### Adjustment of share of N replaced by O to set the lattice parameter a of Ta3Mo3N4 (P4mm)

Target: lattice parameter a of Ta3Mo3N4 (P4mm) equal to 3.0302 Å ± 0.0006 Å, varying the share of N replaced by O. Method: r2SCAN, run in the unnamed plane-wave code. Runs can be performed at 0, 5, 12.5 and 25 %, and at no other setting.

Starting at 0 %, the result is 3.0280 Å. An extreme setting was used first and gave a value below the target. The search is thus confined to the settings on the opposite side, of which 5 % is taken next. It yields 3.0305 Å. The tolerance is met, and no further runs are needed. The search took two runs. Exact 3.0302 Å: about 4.40 %, by interpolation between runs.